At what biaxial strain in the (010) plane does the volume per atom of Si3Ge3N8 (C2) come to 10.912 Å³, within 0.010 Å³? I answered this with PBE calculations in GPAW 26.7.0. Only a fixed set of settings was available for the calculations, namely 0, +0.75, +1.5 and +2.25 %, so the answer has to be one of these.

I started at 0 %, which gives 10.756 Å³.

It is known that stretching a crystal usually gives it more volume. As the result up to this point was too low, this pointed towards +0.75 %, which gave 10.831 Å³.

A linear estimate based on the last two runs gives about +1.56 %. The nearest available setting is +1.5 %, and there the result is 10.906 Å³.

This lies close enough to the target of 10.912 Å³, and the search was therefore stopped after three runs.

For reference, every run is summarised in the following table in the order it was performed.

```
strain (%),volume per atom (Å³)
0,10.756
0.75,10.831
1.5,10.906
```